The target is a density of 6.836 g/cm³, with a tolerance of 0.200 g/cm³. There are 10 crystals of space group F-43m to choose from. Each density comes from a PET-MAD-S 1.6 calculation in UPET.

For every candidate, the mean atomic mass is already available. The list follows.

| candidate | mean atomic mass (u) |
|---|---|
| Zn2AlPd | 66.0 |
| K2ZrZnO4 | 37.3 |
| ZrHfAl4 | 62.9 |
| CaLaCd4 | 104.8 |
| AlGa6InSb8 | 95.9 |
| LiIn2Ag | 86.1 |
| MgCdAuSn | 113.1 |
| AlAg2Pd | 87.3 |
| Ag2HgSi | 111.1 |
| CsRbPdCl6 | 59.7 |

The choice of candidate relies on earlier results for crystals of space group F-43m. In those results, the density is mostly higher where the mean atomic mass is higher. The first crystal tried is MgCdAuSn, with a density of 8.840 g/cm³. The result is above the target. The next candidate should have a lower mean atomic mass. That is AlGa6InSb8, at 95.9 u, which gives 5.353 g/cm³. From a straight line through the last two results, the mean atomic mass should be about 103.2 u. CaLaCd4, with 104.8 u, is the nearest one left. It gives 6.889 g/cm³. This crystal meets the target. No further candidates were checked.